The uniaxial stress of AlGaInSb3 (Cm) as a function of strain along [001] under uniaxial stress

The question is this. At which strain along [001] under uniaxial stress does the uniaxial stress of AlGaInSb3 (Cm) reach 0.547 GPa, within 0.090 GPa? We answer it with calculations using SevenNet-0 in SevenNet 0.13.0. Not every setting can be computed. The runs are limited to -3, -1.5, +1.5 and +3 %.

The first run, at +3 %, gives 0.991 GPa. Here the result is too high. Since more stretching needs more tensile stress, we can tell where to look rather than guess. The next run uses +1.5 %, and it yields 0.484 GPa. That value is near enough to the target, so we stop after two runs. Between the runs, an interpolation places exactly 0.547 GPa at about +1.69 %.